## Crystals that contain cobalt screened for a given entropy at 298 K

This search went through 11 crystals that contain cobalt to find one with an entropy at 298 K of 28.8 J/(K·mol of atoms), within 0.6 J/(K·mol of atoms), with the entropy at 298 K obtained for each candidate in turn from PET-OMAD-S calculations in UPET 0.3.1. The following table lists the mean atomic mass, already known for each candidate.

| candidate | structure | mean atomic mass (u) |
|---|---|---|
| Co3NiSi8 | Pm-3m | 38.3 |
| NbCo2Rh | P4/mmm | 78.4 |
| Co3PtSi4 | R3 | 60.5 |
| TaCo2Ir | P4/mmm | 122.8 |
| Al4Co3Ru | Im-3m | 48.2 |
| ScCo2Si2 | I4/mmm | 43.8 |
| CoAsS | P2_13 | 55.3 |
| CaCo2Ge2 | I4/mmm | 60.6 |
| Ta2Co | I4/mcm | 140.3 |
| NaCoO2 | R-3m | 28.5 |
| CoB | Pnma | 34.9 |

We used a trend seen in earlier results for crystals that contain cobalt: a higher mean atomic mass mostly went with a higher entropy at 298 K. The search began with Al4Co3Ru. Its entropy at 298 K was calculated as 21.9 J/(K·mol of atoms). The result was below the target, and we moved to a higher mean atomic mass with NbCo2Rh (78.4 u), which gave 28.7 J/(K·mol of atoms). This was the crystal we had been looking for, and the search ended there.